# SiO2 (rutile): control of the minimum direct gap by variation of the strain along [110] under uniaxial stress

For SiO2 (rutile), the strain along [110] under uniaxial stress is sought at which a minimum direct gap of 7.88 eV is obtained, with a tolerance of 0.02 eV. All runs were carried out with G0W0@PBE in VASP 6.6.1. All calculations were performed on structures previously relaxed with PBE. The set of settings for which runs are possible is limited to -1.2, 0, +1.2 and +2.4 %.

A first run at 0 % gives 7.77 eV.

The result falls short of the target. The direction of change cannot be inferred from one run alone, so a second run is made at −1.2 %. It gives 7.89 eV. Since the deviation from 7.88 eV is within the tolerance, this setting was accepted and the search was terminated after two runs.